## Strain along [001] under uniaxial stress required for a chosen volume per atom in Sc2GaIn3N6 (P4mm)

Target: a volume per atom of 11.59 Å³ for Sc2GaIn3N6 (P4mm), to within 0.01 Å³, by varying the strain along [001] under uniaxial stress. Calculations were done with PET-OMAD-S in UPET. We can carry out calculations at -2.4, -1.2, 0, +1.2 and +2.4 %, and at no other settings.

We started at 0 %, which gives 11.69 Å³. Stretching a crystal usually gives it more volume, as is well established. With the value too high, the search moves to −1.2 % and obtains 11.63 Å³.

Linearly, the target should lie near −2.0 %. The closest setting available is −2.4 %, and it gives 11.58 Å³. That is within the tolerance of the target, so the search stops here.

The table below summarises each run in turn, in the order carried out.

| strain (%) | volume per atom (Å³) |
|---|---|
| 0 | 11.69 |
| −1.2 | 11.63 |
| −2.4 | 11.58 |